The aim was to find the thickness of a film with (0001) faces at which the surface energy of TiC (P6_3/mmc) reached 1.741 J/m², within 0.004 J/m². This was done with PBE calculations in Quantum ESPRESSO 7.5. The calculations were restricted to the settings 4.3, 8.6, 12.9 and 17.2 Å, and no other values were accessible.

A first run was made at 8.6 Å and gave 1.709 J/m². The value lay below the target, but one run did not indicate the direction of change. A second run at 4.3 Å gave 1.621 J/m². That step moved away from the target, and a run on the other side, at 12.9 Å, gave 1.738 J/m². The result lay within the tolerance of the target, so the search for 1.741 J/m² was complete after three runs.

All runs described above are listed below in the order in which they were carried out.

```json
[
  {"thickness (Å)": 8.6, "surface energy (J/m²)": 1.709},
  {"thickness (Å)": 4.3, "surface energy (J/m²)": 1.621},
  {"thickness (Å)": 12.9, "surface energy (J/m²)": 1.738}
]
```